Crystals of space group I4/mmm: picking one by its minimum optical phonon frequency

Our task is to find, among 11 crystals of space group I4/mmm, a crystal with a minimum optical phonon frequency of 149 cm⁻¹, within 4 cm⁻¹. Each candidate gets its own EAM calculation in LAMMPS.

Earlier calculations tell us the volume per atom of all the candidates. Let us write them down.

| candidate | volume per atom (Å³) |
|---|---|
| NiCu2Pt | 11.71 |
| AgPd3 | 15.16 |
| Fe2CoNi | 11.37 |
| Fe3Pd2 | 12.75 |
| AlAu2 | 17.37 |
| Ta8Pd | 17.94 |
| Au5Pd3 | 16.11 |
| Fe12PdPt3 | 12.10 |
| Co2Cu | 11.36 |
| Ta2Mo3 | 16.47 |
| Fe3Co2 | 11.43 |

Earlier results for crystals of space group I4/mmm show that those with a larger volume per atom mostly have a lower minimum optical phonon frequency. We use that to pick which candidate to try. We try Fe12PdPt3 first and find 71 cm⁻¹. That lands too low. We choose Co2Cu, which has a smaller volume per atom of 11.36 Å³, and get 161 cm⁻¹. We take a linear estimate through the last two results: a volume per atom of about 11.46 Å³. The best match left is Fe3Co2, at 11.43 Å³, which gives 169 cm⁻¹. The rule of thumb fails for Fe3Co2, whose result moves away from the target. We note that volume per atom isn't all that counts and keep going. Since we're above the target, we try NiCu2Pt, with its larger volume per atom of 11.71 Å³. It gives 148 cm⁻¹. This crystal meets 149 cm⁻¹, and we need to look no further.